Task for Ga2B2AsN3 (Pmm2): tune the pressure until the band gap hits 1.62 eV, within 0.03 eV. All runs use HSE06@PBE in GPAW. Before these calculations, another method, rVV10, relaxes the crystal structures. We can run the calculations only at 0, 1, 2, 3 and 4 GPa.

First run at 2 GPa: 1.43 eV.

Below target, direction unknown. Second run at 1 GPa: 1.60 eV.

That is within the tolerance. The search takes two runs in total.